# Determination of the strain along [0001] under uniaxial stress that gave Ta2N (CdI2 type) the wanted density

Calculations with SevenNet-l3i5 in SevenNet were run to find the strain along [0001] under uniaxial stress that brought the density of Ta2N (CdI2 type) to 15.36 g/cm³ within 0.01 g/cm³. The available runs covered -3.6, -2.4, -1.2 and 0 %, and nothing in between or beyond.

The search started at −3.6 %, which gave 15.48 g/cm³.

The last result was too high. The next setting, −1.2 %, was chosen on the side indicated by the fact that stretching a crystal usually lowers its density. It gave 15.36 g/cm³. The tolerance was met, and the search ended here.